The task is to find, among 9 films with (100) faces, one whose net spin moment per atom equals 0.28 μB within 0.06 μB. Each candidate is calculated in turn with the unnamed code at the r2SCAN level. The calculations were performed on structures previously relaxed at the PBEsol level.

The density of states near the Fermi level of each candidate is known from earlier calculations and is listed in the following table.

```
candidate            crystal structure                     film  DOS within 0.2 eV of the Fermi level (states/eV per atom)
FeNi(100)                           C2                    6.0 Å                                                       0.67
Co3Ru3Si3Ge2Sn(100)                  –  14 Å, Sn at the surface                                                       0.42
Co5Si3Ge2(100)                    C2/m                   17.9 Å                                                       0.45
VWO4(100)                         Cmmm                    6.6 Å                                                       0.34
Mn3Co3Br2F10(100)                    –  10 Å, Br at the surface                                                       0.19
Fe2Co3NiPt(100)                      –  10 Å, Pt at the surface                                                       0.78
CoRh(100)                            –   8 Å, Co at the surface                                                       0.91
Mn2Fe2Co(100)                     C2/m                   11.5 Å                                                       0.80
ThFe2SiC(100)                     Cmcm                    7.7 Å                                                       0.63
```

Earlier results for films with (100) faces show that a higher density of states near the Fermi level mostly goes with a larger net spin moment per atom. This is used to guide the choice of candidates.

1. The first crystal calculated is ThFe2SiC(100), with a net spin moment per atom of 0.39 μB.
2. Too high a value calls for a lower density of states near the Fermi level, and Co5Si3Ge2(100), with 0.45 states/eV per atom, is calculated next, yielding 0.26 μB.

The crystal looked for is thus identified, its result matching the target of 0.28 μB.